Find, among 13 crystals of space group C222, one with a volume per atom of 22.8 Å³ within 0.4 Å³. Each candidate is calculated in turn with LDA in the unnamed plane-wave code. Known beforehand is the mean atomic mass of every candidate:

| candidate | mean atomic mass (u) |
|---|---|
| WMo2Sn6 | 120.9 |
| Fe3ReGe8 | 77.9 |
| W2MoSn6 | 130.7 |
| AgAuSn8 | 125.5 |
| TiFe3Ge8 | 66.4 |
| CrFe3Ge8 | 66.7 |
| TaVSi4 | 57.4 |
| CuAuSn8 | 121.0 |
| MnFe3Ge8 | 67.0 |
| CoAuSn8 | 120.6 |
| AuPdSn8 | 125.3 |
| Zn5CdTe6 | 100.4 |
| NiAuSn8 | 120.5 |

Guide: in earlier results for crystals of space group C222, the volume per atom is mostly larger where the mean atomic mass is higher. The first candidate is TaVSi4, with a volume per atom of 13.2 Å³. Too low, so the next pick has a higher mean atomic mass: NiAuSn8, 120.5 u, giving 22.9 Å³. The search ends here: this crystal is the one sought, after two runs.